The question here is at which thickness of a film with (001) faces the density of states near the Fermi level of PdSi (Pnma) comes within 0.004 states/eV per atom of 0.375 states/eV per atom. I answered it with PBEsol calculations in GPAW. My runs can be set up at 6.1, 9.1, 12.2 and 15.2 Å and nowhere else.

A first calculation at 6.1 Å gives 0.455 states/eV per atom. At the extreme setting used first, the result was too high. I therefore turned to the remaining side and ran 12.2 Å, which gives 0.402 states/eV per atom.

That was the right direction, but not far enough. The next run, at 15.2 Å, gives 0.374 states/eV per atom. I accepted this value, since it lies within the tolerance, and made no further runs.